There are 12 crystals of space group P-3m1 to choose from. We look for one with a basal-plane thermal expansion coefficient at 300 K of 8.8 ×10⁻⁶/K, within 0.6 ×10⁻⁶/K. The basal-plane thermal expansion coefficient at 300 K is calculated with PET-OMAD-S in UPET, one candidate at a time.

We start from known values. The table shows the Debye temperature of each candidate, taken from earlier calculations.

| candidate | elastic Debye temperature (K) |
|---|---|
| CaZn2P2 | 407.18 |
| CaAl2Si2 | 460.44 |
| WMoC2 | 683.34 |
| CaMg2Sb2 | 281.32 |
| Sc2GaN3 | 671.89 |
| Sc2InN3 | 644.99 |
| MgPb2SeS2 | 243.00 |
| Sc2AlN3 | 890.70 |
| Sr2CaBi2 | 149.98 |
| SrMg2Sb2 | 260.25 |
| CaCd2Sb2 | 190.89 |
| La2SO2 | 331.14 |

Among crystals of space group P-3m1, a higher Debye temperature mostly goes with a smaller basal-plane thermal expansion coefficient at 300 K. This is known from earlier results. It guides the choice of candidates.

First comes Sr2CaBi2. The calculated basal-plane thermal expansion coefficient at 300 K is 23.9 ×10⁻⁶/K. The result is above the target. The next candidate should have a higher Debye temperature. We take WMoC2, whose Debye temperature is 683.34 K. It gives 6.7 ×10⁻⁶/K. A linear estimate from the last two results points to a Debye temperature near 618.22 K. The closest remaining candidate is Sc2InN3 (644.99 K). The result is 7.0 ×10⁻⁶/K. This is too low. So we pick a crystal with a lower Debye temperature: CaAl2Si2, with 460.44 K. It gives 8.3 ×10⁻⁶/K. The tolerance is met. We have found the crystal we were looking for.